**Target magnetocrystalline anisotropy energy for MnGaNi2 (I4/mmm): search over pressure**

For MnGaNi2 (I4/mmm), we look for the pressure at which the magnetocrystalline anisotropy energy equals -0.123 meV/atom to within 0.002 meV/atom. Each run uses PBEsol in VASP. We can run the calculation at 0, 5, 10 and 15 GPa, but not at any other setting.

The search begins at 0 GPa, which gives -0.106 meV/atom. Run one was made at the edge of the available settings. Its value was too high, which leaves settings on one side only. Setting 5 GPa comes next and gives -0.117 meV/atom. A linear estimate from the last two runs puts the target near 7.7 GPa. We run at 10 GPa, the closest available setting, and obtain -0.127 meV/atom. Neither 5 GPa nor 10 GPa meets the tolerance, although the target of -0.123 meV/atom lies between their results and the two settings are neighbours. The closest result is -0.127 meV/atom, from 10 GPa. Drawing a straight line between both results gives about 8.0 GPa for the target.